We searched for the biaxial strain in the (001) plane that brings the density of NiPtW2 (Pmmm) to 16.758 g/cm³ within 0.020 g/cm³, using EAM in LAMMPS 22 Jul 2025. The possible settings are 0, +0.5, +1 and +1.5 %, and no others.

Starting at 0 %, we obtain 16.980 g/cm³. Because stretching a crystal usually lowers its density, a result that is too high points to +1 %. That run gives 16.794 g/cm³. The step helped but fell short. A run further on, at +1.5 %, gives 16.703 g/cm³. No available setting reaches 16.758 g/cm³ within tolerance. It lies between the results for the neighbours +1 % and +1.5 %, of which +1 % is closer, with 16.794 g/cm³. A straight line between them gives about +1.20 %.